**Screening crystals that contain boron for a target formation energy**

Task: find which of 15 crystals that contain boron has a formation energy of −0.42 eV/atom, within 0.06 eV/atom. Formation energy is calculated one candidate at a time with PBE+D3(BJ) in GPAW.

The volume per atom of each candidate is known from earlier calculations and is listed below.

```
candidate  structure  volume per atom (Å³)
AlB3P2N2        P3m1                11.337
AlB3P4         P-6m2                17.646
B2PN           P-6m2                13.090
AlB5As6        P-6m2                19.068
AlB5PN5           Cm                11.807
InB2P3         P-6m2                16.008
B5SbP6          Amm2                16.216
AlB3As4        P-6m2                19.794
BPS4            I222                21.212
B2PN            Cmm2                12.525
AlB5P6         P-6m2                17.017
ScB5P6          Amm2                15.528
B5SbN6           R32                10.319
NaBF4           Cmcm                12.053
B2AsN           Cmm2                13.636
```

The choice is guided by earlier results for crystals that contain boron: where the volume per atom is larger, the formation energy is mostly higher as well.

The search starts with AlB5As6: formation energy is 0.67 eV/atom. ScB5P6 follows, chosen for its smaller volume per atom of 15.528 Å³. Result: 0.19 eV/atom. Estimating linearly, the target corresponds to a volume per atom of about 11.029 Å³. AlB3P2N2, at 11.337 Å³, is run next and gives −0.21 eV/atom. The result is above target. Next is B5SbN6, with a smaller volume per atom of 10.319 Å³, giving −0.44 eV/atom. The result lies within the tolerance, so the search stops at this crystal.